## Screening crystals of space group C2/m that contain nitrogen by Young's modulus

The task: find, among 14 crystals of space group C2/m that contain nitrogen, a crystal whose Young's modulus equals 224.5 GPa to within 4.0 GPa. SevenNet-l3i5 calculations in SevenNet 0.13.0 handle one candidate at a time. The table below lists the formation energy for each candidate, taken from earlier calculations.

\begin{tabular}{lr}
\hline
candidate & formation energy (eV/atom) \\
\hline
Ti4NbN5 & -1.6153 \\
Sc3In2N5 & -1.0332 \\
HfNb2N3 & -1.2299 \\
Sc3AlN4 & -1.6973 \\
AlGa6N7 & -0.1715 \\
Zr2HfN3 & -1.7516 \\
YSc4AlN6 & -1.6866 \\
Sc2AlGaInN5 & -0.9119 \\
Zr4HfN5 & -1.7398 \\
Y6ScGaN8 & -1.4862 \\
Sc5InN6 & -1.5717 \\
Hf7NbN8 & -1.6994 \\
Y6AlGaN8 & -1.3447 \\
ZrTi2TaN4 & -1.5543 \\
\hline
\end{tabular}

To choose candidates, we use a trend from earlier results: among crystals of space group C2/m that contain nitrogen, a higher formation energy mostly comes with a lower Young's modulus.

The search begins with ZrTi2TaN4 and obtains 292.1 GPa. The value lies above the target, so the next candidate has a higher formation energy: Sc2AlGaInN5 at -0.9119 eV/atom, giving 223.7 GPa. The result satisfies the target 224.5 GPa, so the search ends here. It takes two runs.